Biaxial strain in the (11-20) plane and the strain normal to the plane of GaAlN2 (P3m1)

We seek the biaxial strain in the (11-20) plane at which GaAlN2 (P3m1) has a strain normal to the plane of -0.81 %, within 0.09 %. The answer comes from r2SCAN calculations in VASP. We can compute results at -1.5, -0.75, +0.75 and +1.5 %, and at no other setting.

First, a run at +0.75 %. It gives -0.41 %.

The value so far is too high. It is known that a crystal that is stretched in a plane usually gets thinner across it. The next run therefore used +1.5 % and gave -0.81 %. This is close enough to the target of -0.81 %. The search stops here.